## Locating a prescribed longitudinal speed of sound among crystals that contain lithium

Task: among 13 crystals that contain lithium, find one with a longitudinal speed of sound of 5.708 km/s (tolerance 0.090 km/s). Method: MACE-MPA-0, in MACE, one candidate per run.

The table lists the mean nearest-neighbour distance of each candidate as obtained in earlier calculations.

```
candidate,mean nearest-neighbour distance (Å)
KNaLi6Pb2O8 (P1),2.053
Cs2NaLiSiO4 (P1),2.074
Li2Mg3Au (P-3m1),2.796
Li2CeP2 (P4/nmm),2.500
NaLiY2Se4 (C2/m),2.894
KLiNb2O6 (R3),2.004
NaLi2CuO2 (I4mm),1.954
LiZnGa2 (P2/m),2.753
LiInSi2O6 (Pmm2),1.786
Na2Li4MnCl8 (I4/mmm),2.620
Li2AgBi (Cmcm),2.849
Li2GaInO4 (C2/m),2.067
LiZn7 (P-6m2),2.729
```

The choice is guided by earlier results for crystals that contain lithium, in which those with a larger mean nearest-neighbour distance mostly have a lower longitudinal speed of sound. For KNaLi6Pb2O8, the first candidate, the longitudinal speed of sound is 4.556 km/s. Since the last result is too low, the next candidate has a smaller mean nearest-neighbour distance: LiInSi2O6, at 1.786 Å, giving 7.063 km/s. Linear estimate from the last two results: mean nearest-neighbour distance about 1.930 Å. Closest remaining candidate: NaLi2CuO2, at 1.954 Å. Result: 5.686 km/s. This meets the target of 5.708 km/s, so the search ends with this crystal.